The aim is to find, among 8 crystals of 5 elements, one with a maximum zone-centre phonon frequency without LO shift of 725 cm⁻¹, within 20 cm⁻¹. Candidates are calculated one by one with MACE-MPA-0 in MACE.

The bulk modulus of each candidate is known from previous calculations:

\begin{tabular}{lr}
\hline
candidate & bulk modulus (GPa) \\
\hline
AlGa2BAs2N2 (P3m1) & 87.0 \\
Mg3HgTe2SeS (P3m1) & 38.9 \\
Co4NiPdGe2O8 (C2/m) & 153.8 \\
AlGaCu2Te2Se2 (C2) & 51.1 \\
NaCdAgSiS4 (I-4) & 44.9 \\
MgAlGa3CdO8 (R3m) & 159.2 \\
ZrHfSiSnO8 (Pmmm) & 208.1 \\
CaMg5GeSnO2 (Amm2) & 66.8 \\
\hline
\end{tabular}

Trend from earlier results, limited to crystals of 5 elements: higher bulk modulus, mostly higher maximum zone-centre phonon frequency without LO shift. Candidates are picked accordingly.

First calculated: Co4NiPdGe2O8, at 690 cm⁻¹.

To bring the value up, MgAlGa3CdO8 is taken next, with a higher bulk modulus of 159.2 GPa. It gives 720 cm⁻¹.

This is the crystal that was looked for, after two runs.